Calculations with PBE in Quantum ESPRESSO 7.5 were used to find the share of Si replaced by Zr that brings the lattice parameter a of SiC (wurtzite) to 3.1672 Å within 0.0300 Å. Within this data set, the setting takes the values 0, 12.5, 50, 75 and 100 % only.

The search starts at 50 %, with a result of 3.5471 Å.

The result lies above the target. A second run at 100 %, needed to establish the direction, gives 3.8883 Å.

Moving in the opposite direction, to 12.5 %, gives 3.1702 Å.

The deviation from the target of 3.1672 Å is within the tolerance, and the search ends after three runs.